Matching a target elastic constant C44 within crystals that contain potassium

The question is which of 10 crystals that contain potassium reaches an elastic constant C44 of 31.2 GPa, within 3.0 GPa. Each candidate is calculated in turn, with PBE in the unnamed plane-wave code. Known values of mean nearest-neighbour distance from earlier calculations are given in the table for each candidate.

| candidate | mean nearest-neighbour distance (Å) |
|---|---|
| KHf2TiO6 (Fm-3m) | 2.22 |
| KSbS2 (R-3m) | 2.91 |
| KLaTi2O6 (Fm-3m) | 2.13 |
| K2IrMoO6 (P4/mmm) | 2.11 |
| KYHf2O6 (Fm-3m) | 2.23 |
| KBa4Bi3O (I4/mcm) | 2.93 |
| K4TaSbO6 (P3) | 2.21 |
| KLaHf2O6 (P4/mmm) | 2.23 |
| KLaNb2O6 (P4/mmm) | 2.18 |
| KBiO2 (R-3m) | 2.55 |

Guide for the search: in earlier results for crystals that contain potassium, the elastic constant C44 is mostly lower where the mean nearest-neighbour distance is larger.

1. Run 1 is for KLaTi2O6. It gives 103.3 GPa.
2. Too high. So the next candidate has a larger mean nearest-neighbour distance. This is KSbS2, at 2.91 Å. Result: 24.2 GPa.
3. The last result is too low, so the search moves to a smaller mean nearest-neighbour distance. KBiO2 (2.55 Å) gives 29.5 GPa.

The result is within the tolerance. This crystal is the answer. The search took three runs.